### Matching a required formation energy among crystals of space group P4/nmm that contain tin

The task is to find, among 8 crystals of space group P4/nmm that contain tin, one with a formation energy of -0.225 eV/atom within 0.030 eV/atom. Candidates are calculated one by one with SevenNet-0 in SevenNet.

Each candidate's mean nearest-neighbour distance, as found in earlier calculations, appears in the table below.

```
candidate,mean nearest-neighbour distance (Å)
MgPd2Sn2,2.76
YPt2SnP,2.66
InAuSn,2.92
BaSrHfSnO6,2.25
CaCu2Sn2,2.75
CaTi2Sn2,2.93
LiPd2Sn2,2.76
TiMnCo4Sn2,2.60
```

For crystals of space group P4/nmm that contain tin, earlier results link a larger mean nearest-neighbour distance to a higher formation energy in most cases. The choice of the next candidate follows this trend.

The search starts with LiPd2Sn2, which gives -0.406 eV/atom. Too low, so the search moves to a larger mean nearest-neighbour distance. The choice is InAuSn, with 2.92 Å, which gives -0.215 eV/atom. This crystal meets the target of -0.225 eV/atom within the tolerance and is the one that was looked for.